The question is which of these 11 crystals of three elements has a minimum direct gap of 2.206 eV, within 0.090 eV. The minimum direct gap is calculated with BEEF-vdW in VASP 6.6.1, one candidate at a time.

Earlier calculations already provide the mean nearest-neighbour distance of all candidates:

```
candidate  structure  mean nearest-neighbour distance (Å)
AlIn4P5          R3m                                 2.52
Ge2N2O        Cmc2_1                                 1.81
Y2Si2S7         C2/m                                 2.23
HfSiO4      I4_1/amd                                 1.72
HfSiSe4     I4_1/amd                                 2.37
ZrPbN2          R-3m                                 2.38
ScAuO2          R-3m                                 2.10
LiGaS2         I-42d                                 2.34
Bi2SeO2       I4/mmm                                 2.55
Bi2SO2          Pnnm                                 2.39
ZnCd5Te6        P3m1                                 2.84
```

The choice follows a trend seen in earlier results for crystals of three elements: those with a larger mean nearest-neighbour distance mostly have a smaller minimum direct gap.

Starting with ZrPbN2, the calculated minimum direct gap is 1.120 eV. Too low. The next candidate is ScAuO2, whose mean nearest-neighbour distance is smaller at 2.10 Å, and it gives 2.232 eV. That result is within the tolerance of the target, so this is the crystal the search was after.